### Matching a desired maximum atomic spin moment within a set of crystals that contain silver

Our question is which of 12 crystals that contain silver has a maximum atomic spin moment equal to 0.615 μB, within a tolerance of 0.050 μB. We answer it by calculating one candidate at a time, with WC in FLEUR MaX-R8.1. It should be mentioned that the crystal structures were taken from an earlier relaxation with PBE.

For each candidate, the density of states near the Fermi level is known from earlier calculations and is shown below.

```
candidate,structure,DOS within 0.2 eV of the Fermi level (states/eV per atom)
Co3Ni4Ag,P2/m,1.32
CoAg,CsCl type,1.26
AlCo2Ag,P-6m2,1.20
TiCo2Ag,P-6m2,0.85
CoAg,R-3m,1.06
Cd3CoAgPt3,P4mm,0.80
LuAg2RuO4,C2/m,0.46
CoAg,P4/nmm,0.78
Cd3CoCu3Ag,P4mm,0.56
Cd3CoAgAu3,P4mm,0.56
FeAg,R-3m,0.93
AlCoAg,P3m1,0.77
```

To choose among the candidates, we can draw on earlier results for crystals that contain silver. In these, crystals with a higher density of states near the Fermi level mostly have a larger maximum atomic spin moment.

A first calculation is made for Co3Ni4Ag. The result is 1.790 μB. Because this is too high, the next run is for CoAg (P4/nmm), a crystal with a lower density of states near the Fermi level (0.78 states/eV per atom). It yields 1.777 μB. This is too high, so we next choose a crystal with a lower density of states near the Fermi level: LuAg2RuO4, whose density of states near the Fermi level is 0.46 states/eV per atom. It gives 0.626 μB. This crystal meets the target within the tolerance, which concludes the search.